# Matching a desired band gap among crystals that contain barium

One of 10 crystals that contain barium is wanted with a band gap of 4.435 eV, within 0.100 eV. Candidates are calculated one at a time with LDA, using GPAW 26.7.0. The geometry of each crystal came from an earlier relaxation with r2SCAN, a method other than the one used for the values here.

For every candidate, the mean atomic mass is known in advance and given in the following table.

\begin{tabular}{lrr}
\hline
candidate & structure & mean atomic mass (u) \\
\hline
BaFe2AsP & I4mm & 70.98 \\
BaSrHf2O6 & Imm2 & 67.79 \\
Ba2InBiO6 & Fm-3m & 69.45 \\
BaSrZrHfO6 & P4/mmm & 59.07 \\
BaCaPd4Sb4 & I4/mmm & 109.01 \\
BaCaTi2O6 & Pmm2 & 36.91 \\
Ba2ZrHfO6 & Fm-3m & 64.04 \\
Ba3HfSn2O9 & P-3m1 & 64.79 \\
BaHfP2O8 & P-3m1 & 42.15 \\
Ba2ZnWS6 & Fm-3m & 71.62 \\
\hline
\end{tabular}

For crystals that contain barium, previous calculations show that those with a higher mean atomic mass usually have a smaller band gap, and the search makes use of this trend.

To start with, BaSrHf2O6 is calculated and gives 3.735 eV. That is too low, so the next candidate should have a lower mean atomic mass: BaSrZrHfO6, with 59.07 u. It gives 3.244 eV. The result for BaSrZrHfO6 does not follow the rule of thumb and ends up further from the target. Clearly the mean atomic mass is not everything, and the search proceeds. Since the value is below the target, the search moves to a crystal with a lower mean atomic mass, namely BaHfP2O8 (42.15 u), which gives 4.366 eV. With that, the target of 4.435 eV is met within the tolerance, and the search has found its crystal after three runs.